**Net spin moment per atom of ScFeRh (Imma) as a function of biaxial strain in the (001) plane**

The biaxial strain in the (001) plane at which the net spin moment per atom of ScFeRh (Imma) reaches 0.746 μB, within 0.005 μB, is sought by calculations with PBE in VASP. Only the settings -3, -1.5, 0, +1.5 and +3 % are available for runs.

The initial calculation is performed at 0 % and yields 0.689 μB. The value falls short of the target. Since the direction is not known from a single run, a second run is made at +1.5 %, giving 0.719 μB. A straight line through the last two runs reaches the target at about +2.9 %. The nearest available setting, +3 %, gives 0.749 μB. This is within the tolerance, and the search ends after three runs.

All runs are reported below in the sequence in which they were performed.

```
strain (%)  net moment per atom (μB)
0                              0.689
1.5                            0.719
3                              0.749
```